## Biaxial strain in the (001) plane at which SrCuO2 (Cmcm) attains the wanted volume per atom

For SrCuO2 (Cmcm), the biaxial strain in the (001) plane giving a volume per atom of 14.86 Å³ within 0.02 Å³ is located with PBE calculations in CP2K 2026.2. Results can be obtained at -1.5, -1, -0.5 and 0 % and at no intermediate or additional settings.

Starting at 0 %, the result is 15.07 Å³.

It is known that stretching a crystal usually gives it more volume. With the current value too high, -0.5 % was therefore chosen next, and 14.96 Å³ was obtained.

A straight line through the last two runs reaches the target at about -0.95 %. The nearest available setting is -1 %, which gives 14.86 Å³.

With this, 14.86 Å³ is matched within the tolerance after three runs, and the search is closed.